At what biaxial strain in the (0001) plane does the Fermi velocity of TaNbC2 (R-3m) reach 7.40 ×10⁵ m/s, to within 0.02 ×10⁵ m/s? Calculations with PBEsol in VASP 6.6.1 answer the question. The calculations can only be run at a fixed set of settings, however: 0, +1.2, +2.4 and +3.6 %.

At 0 %, the starting point, the result is 7.58 ×10⁵ m/s. The search began at an extreme setting, and the result came out too high. That leaves settings on one side only. Trying +1.2 % next gives 7.39 ×10⁵ m/s. The result is within the tolerance, so the search finishes after two runs. If we interpolate between the runs, the setting for exactly 7.40 ×10⁵ m/s is about +1.14 %.